## Longitudinal speed of sound of LiCl (rock salt) as a function of share of Cl replaced by Br

We search for the share of Cl replaced by Br that brings the longitudinal speed of sound of LiCl (rock salt) to 3.874 km/s within 0.050 km/s, using PBE in Quantum ESPRESSO. We can run calculations only at 0, 25, 50, 75 and 100 %.

At 100 %, the first run yields 3.713 km/s.
Because the first run sits at an end of the range and falls short, the search continues on the one remaining side. Setting 75 % follows and yields 3.975 km/s.
The available settings do not include one that hits the target. Settings 75 % and 100 % are adjacent and their results enclose 3.874 km/s, but both miss the tolerance. Setting 75 % gives the closer value, 3.975 km/s. A straight line through the two results crosses the target at about 85 %.